Finding the pressure that gives SnAs (rock salt) a chosen mean nearest-neighbour distance

The mean nearest-neighbour distance of SnAs (rock salt) depends on the pressure. We look for the pressure that gives 2.8186 Å, within 0.0020 Å. For this we run PBEsol calculations in Quantum ESPRESSO. The calculations can be done only at 0, 1, 2, 3 and 4 GPa.

At 0 GPa, the first run gives 2.8559 Å. Our value is too high. It is known that pressure usually brings the atoms closer together. This points to 2 GPa as the next setting. With 2 GPa, the value is 2.8302 Å. By a straight line through the last two points, the target lies at about 2.9 GPa. We run at 3 GPa, the nearest setting. This gives 2.8195 Å. The tolerance is met. The search took three runs in total.